The target is a volume per atom of 20.160 Å³ for Si (P6_3/mmc), within 0.020 Å³. The setting to vary is the strain along [0001] under uniaxial stress. Each run uses modified Tersoff in LAMMPS. Runs are possible only at 0, +0.8, +1.6 and +2.4 %.

First run: +1.6 %. Result: 20.259 Å³. The value so far is too high. We know that stretching a crystal usually gives it more volume. So the next setting is 0 %. It gives 20.052 Å³. From the last two runs, a straight line puts the target at about +0.83 %. The nearest setting is +0.8 %. There we get 20.154 Å³. This is within the tolerance. The search ends.